To find which of 10 crystals of space group Cm that contain selenium reaches a minimum direct gap of 0.788 eV (within 0.060 eV), I calculated candidates one after the other using r2SCAN in GPAW.

Here are the known values of the mean atomic mass for all the candidates.

```
candidate     mean atomic mass (u)
NaLiY2Se4                     65.5
Ge3Sn2Se4S                    80.3
CdCu2SiSeS3                   55.3
AlInSe3                       75.7
Zn5Te4Se                      91.6
ZnCdHg3Te4Se                 136.9
MgCd2HgSe4                    95.7
Ge4Sn3Te6Se                  106.5
InBi3Te5Se                   145.9
Cd5SeS4                       76.9
```

Among crystals of space group Cm that contain selenium, a higher mean atomic mass has mostly gone with a smaller minimum direct gap in earlier results. That steered which candidate I picked next. I started with Cd5SeS4, which gave 1.337 eV. To bring the value down, I chose Ge4Sn3Te6Se, with a higher mean atomic mass of 106.5 u, and it gave 0.435 eV. A straight line through the last two results puts the target at a mean atomic mass of about 94.9 u. Of the candidates left, MgCd2HgSe4 comes nearest (95.7 u), and it gave 1.056 eV. Unfortunately, the search ended without finding it. What the results and the search rule point to is a mean atomic mass between 95.7 u and 106.5 u, and there is no untested candidate left in that range. The closest value was that of MgCd2HgSe4, at 1.056 eV.